## Search over share of Mo replaced by Nb for a chosen lattice parameter a of TiMo7 (Cmmm)

This section looks for the share of Mo replaced by Nb that gives TiMo7 (Cmmm) a lattice parameter a of 6.2869 Å, within 0.0020 Å. All runs use PBEsol in GPAW. Calculations are available only at 0, 3.57, 7.14 and 14.29 %.

Run 1 is at 0 % and gives 6.2552 Å.

The first run used an extreme setting. Its value was too low. Only settings on one side remain. The next run uses 3.57 %. It gives 6.2683 Å.

A linear estimate from the last two runs puts the target near 8.6 %. The closest setting that can be used is 7.14 %. The run there gives 6.2805 Å.

The last step brought the value closer but not close enough. The search continues to 14.29 %. The result is 6.2878 Å.

The tolerance is met. The search took four runs in total.

By interpolation, the setting for exactly 6.2869 Å is about 13.41 %.